The goal is a bulk modulus of 55.98 GPa, within 2.00 GPa, found among 13 crystals that contain chlorine. The bulk modulus of each candidate is calculated in turn with PET-OMAD-S+D3(BJ) in UPET. Here is the formation energy of each candidate, from earlier calculations.

| candidate | formation energy (eV/atom) |
|---|---|
| Mg4AsBr4Cl (P-6) | −1.36 |
| CsRbSn2Cl6 (P4/mmm) | −1.54 |
| Be2BrCl3 (Cm) | −1.43 |
| Cu4BrCl3 (P-43m) | −0.36 |
| Zn3Bi2S2Cl8 (C2/m) | −0.97 |
| CuCl (zinc blende) | −0.38 |
| HfSnCl8 (P-1) | −1.48 |
| Mg4AsBr3Cl2 (P-62m) | −1.40 |
| Mg6P3BrCl2 (R32) | −0.90 |
| Cs2Pb2BrCl5 (I4/mmm) | −1.59 |
| CsRbAgSbCl6 (F-43m) | −1.39 |
| Cs2Sn2Br3Cl3 (P4mm) | −1.51 |
| BaCl2 (CdI2 type) | −2.58 |

In earlier results for crystals that contain chlorine, the bulk modulus was mostly higher where the formation energy was higher. This helps decide which candidate to try.

We start with Cs2Sn2Br3Cl3 and get 24.46 GPa. That is too low, so next is a crystal with a higher formation energy. This is CuCl, at −0.38 eV/atom, and it gives 69.90 GPa. The linear estimate is a formation energy of about −0.73 eV/atom. Mg6P3BrCl2, whose formation energy is −0.90 eV/atom, comes nearest and gives 55.17 GPa. This is the crystal we were looking for, so the search stops here.